## Mean nearest-neighbour distance of PbTe (rock salt) as a function of thickness of a film with (110) faces

Calculations with PET-OMat-S in UPET 0.3.1 were used to find the thickness of a film with (110) faces that brings the mean nearest-neighbour distance of PbTe (rock salt) to 3.118 Å within 0.003 Å. Calculations are available only at 4.6, 9.3, 13.9 and 18.6 Å.

A first run was made at 4.6 Å. It gives 3.063 Å. An end setting was used first and its value is too low. Only one side is left to search, and 13.9 Å comes next, with 3.103 Å. Moving on in the same direction to 18.6 Å gives 3.118 Å. This value lies within the tolerance of the target, and the search stops here.